This section determines, by r2SCAN calculations in VASP, the pressure that brings the density of CuAgSn (I4mm) to 9.374 g/cm³ within 0.060 g/cm³. Only the settings 0, 4, 8 and 16 GPa can be computed.

At 0 GPa the calculation yields 9.039 g/cm³.

The current result is too low, and pressure raises the density. The search therefore moves to 8 GPa. Result: 9.732 g/cm³.

A straight line through the last two runs reaches the target at about 3.9 GPa. The nearest available setting is 4 GPa, which gives 9.412 g/cm³.

With this result the target of 9.374 g/cm³ is reached within the tolerance, and the search stops.